### Density of Zn3TeS2 (I-4m2) as a function of biaxial strain in the (001) plane

Target: a density of 4.75 g/cm³ (within 0.01 g/cm³) for Zn3TeS2 (I-4m2). The biaxial strain in the (001) plane is varied and each setting is calculated with Stillinger-Weber in LAMMPS 22 Jul 2025. The answer is limited to the computed settings, which are -4.5, -3, -1.5 and 0 %.

The first run, at 0 %, gives 4.71 g/cm³.

The last result is too low. As stretching a crystal usually lowers its density, the next candidate is -1.5 %, whose run gives 4.75 g/cm³.

The result meets the target of 4.75 g/cm³ within the tolerance. The search is complete.